For Ga2In3As5 (C2), the biaxial strain in the (100) plane is varied until the volume per atom comes to 26.074 Å³ within 0.050 Å³, with each run calculated by r2SCAN in VASP 6.6.1. We can run the calculations at -1.2, 0, +1.2 and +2.4 %, and at no other settings.

The first run, at +2.4 %, gives 26.728 Å³. So far the result is too high. It is known that stretching a crystal usually gives it more volume. Following this, the search moves to +1.2 % and obtains 26.388 Å³. Following a linear estimate from the last two results, the target lies near +0.1 %, so the next run is at 0 %. It gives 26.044 Å³. That is close enough to 26.074 Å³, and the search stops after three runs.